**Setting the density of ZnGeSn2O4 (Cm) by variation of biaxial strain in the (100) plane**

For ZnGeSn2O4 (Cm), the biaxial strain in the (100) plane is varied until the density comes to 5.33 g/cm³ within 0.02 g/cm³. Method: PBE, program: Quantum ESPRESSO. No settings other than -2.4, -1.2, 0, +1.2 and +2.4 % can be run.

The search begins at +1.2 %, which gives 5.22 g/cm³. Because stretching a crystal usually lowers its density, and the value obtained so far is too low, the search was moved to -1.2 %. This run gave 5.46 g/cm³.

The linear estimate is about +0.1 %. Nearest setting: 0 %. Result: 5.34 g/cm³. This falls within the tolerance, so no further settings were tried.